Calculations with MACE-MPA-0 in MACE were used to find at which shear strain between [100] and [001] the mean nearest-neighbour distance of TiTaN (Cmmm) came to 2.074 Å, within 0.001 Å. The available settings were limited to 0, +1.8, +3.6 and +5.4 %, and no runs were made at other values.

The run at 0 % came first and gave 2.090 Å. The value from the first run was too high, and that run had already used a setting at the limit of the range. This left settings on one side only. The run with +3.6 % gave 2.082 Å. The direction was right but the step too short, and a run further on, at +5.4 %, followed, giving 2.074 Å. This lay within the tolerance, and no further settings were tried.